Among 12 crystals that contain lithium, which one reaches a formation energy of -2.8846 eV/atom, to within 0.1000 eV/atom? Candidates are calculated one by one with PBEsol in ABINIT 10.8.3.

Earlier calculations already give the mean nearest-neighbour distance for every candidate. These values are collected in the following table.

| candidate | mean nearest-neighbour distance (Å) |
|---|---|
| LiAg2PS4 (I-42m) | 2.227 |
| NaLi7F8 (Fm-3m) | 2.019 |
| LiMg7 (P-6m2) | 3.115 |
| LiSbS2 (I4_1/amd) | 2.689 |
| LiMgRhSn (F-43m) | 2.749 |
| LiV2BiO7 (C2) | 1.784 |
| RbNa3Li4O4 (Pm) | 2.087 |
| LiInO2 (I4_1/amd) | 2.173 |
| Li2TiTeO6 (R3) | 1.923 |
| LiMgPdSn (F-43m) | 2.785 |
| Li2CuP (P6_3/mmc) | 2.425 |
| LiLuF4 (I4_1/a) | 1.939 |

Among crystals that contain lithium, the mean nearest-neighbour distance and the formation energy have mostly risen together in earlier results: where the mean nearest-neighbour distance is larger, the formation energy is usually higher. The search uses this as a guide.

Starting with LiLuF4, the formation energy is -3.7687 eV/atom. The value falls short, so I move to LiAg2PS4, where the mean nearest-neighbour distance is larger (2.227 Å). It gives -0.4457 eV/atom. A straight line through the last two results puts the target at a mean nearest-neighbour distance of about 2.016 Å. Of those left, NaLi7F8 comes nearest (2.019 Å). It gives -2.9355 eV/atom. The search is complete after three runs, since this crystal is the one that was looked for.